Here's the question: at which pressure does the product of resistivity and mean free path of Ni3Ge (Cu3Au type) reach 24.60 ×10⁻¹⁶ Ω m², to within 0.06 ×10⁻¹⁶ Ω m²? We answer it with PBEsol calculations in the unnamed code. Here the choice is fixed in advance: a run is possible at 0, 4, 8 and 12 GPa and at no other setting.

At 0 GPa, the first calculation comes out at 25.42 ×10⁻¹⁶ Ω m².

Look at where we started: an end of the range, and the value was already too high. Only one direction is left, so we go to 4 GPa, which gives 25.00 ×10⁻¹⁶ Ω m².

A linear estimate from the last two runs points to about 7.8 GPa. Taking the nearest available setting, 8 GPa, we get 24.63 ×10⁻¹⁶ Ω m².

Here the result is inside the tolerance, and the search is done after three runs.